## Matching a required electron affinity within films with (11-20) faces that contain hydrogen

The question is which of these 12 films with (11-20) faces that contain hydrogen has an electron affinity of 3.40 eV, within 0.10 eV. The electron affinity is calculated with PBEsol in Quantum ESPRESSO, one candidate at a time. For each candidate, the band gap from earlier calculations is as follows.

```
candidate         crystal structure                   film  band gap (eV)
Ca2HN(11-20)                  P-3m1                 10.4 Å            1.0
AlH3(11-20)                    R-3c                  4.4 Å            2.9
CsRbH2(11-20)                  R-3m                  8.6 Å            2.2
Na4H2ClF(11-20)                   –  7 Å, F at the surface            2.9
AgHF2(11-20)                   R-3m                  9.3 Å            1.7
SrAlGeH(11-20)                 P3m1                  8.5 Å            0.5
Na4H2ICl(11-20)                   –  7 Å, I at the surface            3.3
ScZn2Te3H(11-20)              P-6m2                  3.9 Å            0.7
YHSe(11-20)                   P-6m2                  7.6 Å            1.7
Na2HCl(11-20)                  R-3m                  7.4 Å            3.3
BaAlSiH(11-20)                 P3m1                  4.3 Å            0.5
Ba2HF3(11-20)                   R3m                  8.7 Å            3.3
```

For films with (11-20) faces that contain hydrogen, earlier results link a larger band gap to a smaller electron affinity in most cases. This is used to pick the next candidate.

I started with Na4H2ICl(11-20) and got an electron affinity of 1.98 eV. The result is below the target, so I moved to a crystal with a smaller band gap, namely CsRbH2(11-20) at 2.2 eV. It gives 0.86 eV. Against the rule of thumb, CsRbH2(11-20) took the value further from the target. Clearly the band gap does not decide everything, and the search continues. Since the value falls short, a candidate with a smaller band gap comes next. That is SrAlGeH(11-20) (0.5 eV), which gives 3.49 eV. That matches the target within the tolerance, so the search stops with this crystal.